The task is to find which of 14 crystals that contain platinum has a density of states near the Fermi level of 0.235 states/eV per atom, within 0.040 states/eV per atom. The density of states near the Fermi level is calculated for one candidate at a time, with PBEsol in Quantum ESPRESSO. The volume per atom of each candidate is known from earlier calculations. The table lists these values.

| candidate | structure | volume per atom (Å³) |
|---|---|---|
| VGaPt2 | Heusler | 14.6 |
| Ti3Ta2CuPt4 | P4mm | 15.1 |
| Pt2Ge | P-62m | 15.1 |
| FeNi2Pt | Pmmm | 11.9 |
| Al3NiCuPt | P4mm | 13.0 |
| MnPt3 | Cu3Au type | 14.5 |
| Pt3IrSi2Ge2 | Pm | 15.2 |
| Co2NiPt | C2/m | 11.7 |
| PtIrSiGe | P2_1/m | 15.1 |
| Co2NiPt | P4mm | 11.7 |
| PtIrSiGe | Pmn2_1 | 15.0 |
| CuPtIrRu | P4mm | 13.5 |
| AlPt3 | Cu3Au type | 14.5 |
| CoNiPtRu | Pmmm | 12.4 |

The choice of candidates is guided by earlier results. For crystals that contain platinum, those with a larger volume per atom mostly have a lower density of states near the Fermi level.

The first run is for Co2NiPt (C2/m). It gives 1.040 states/eV per atom.

The result is too high. So the search turns to a larger volume per atom. The choice is MnPt3, at 14.5 Å³. Its result is 0.804 states/eV per atom.

The target is lower than this. A larger volume per atom is needed. Pt3IrSi2Ge2, with 15.2 Å³, yields 0.247 states/eV per atom.

The tolerance is met. The search ends after three runs.